The task is to find the shear strain between [110] and [001] at which the mean nearest-neighbour distance of Rb4MoS4 (P-43m) reaches 2.7764 Å, within 0.0010 Å, using SevenNet-l3i5 calculations in SevenNet. Only the settings 0, +1.2, +2.4 and +3.6 % were available for the runs.

A first run is made at 0 % and gives 2.7970 Å.
Starting at the edge of the range produced a result that was too high. The search therefore continues on the one remaining side with +2.4 %, for which the calculation gives 2.7844 Å.
A straight line through the last two runs reaches the target at about +3.9 %. The nearest available setting is +3.6 %, which gives 2.7762 Å.
That result lies close enough to 2.7764 Å, so no further run is needed.